## Finding the strain along [001] under uniaxial stress at which SrAl4 (I4/mmm) reaches a target maximum zone-centre phonon frequency without LO shift

The maximum zone-centre phonon frequency without LO shift of SrAl4 (I4/mmm) should come to 361.9 cm⁻¹, within 2.0 cm⁻¹. Calculations in VASP with PBE show at which strain along [001] under uniaxial stress this happens. Runs are possible only at -3, -1.5, 0, +1.5 and +3 %.

Starting at +1.5 %, the calculation returns 349.6 cm⁻¹. The value lies below the target, and a single point gives no direction. We therefore try +3 % and get 333.9 cm⁻¹. A straight line through the last two results puts the target at roughly +0.3 %. At 0 %, the nearest setting available, the value is 363.0 cm⁻¹. With this result inside the tolerance, the search ends. It takes three runs in all.

The table below lists all runs in the order in which they were made.

```
strain (%)  max. phonon at Γ, no LO shift (cm⁻¹)
1.5                                        349.6
3                                          333.9
0                                          363.0
```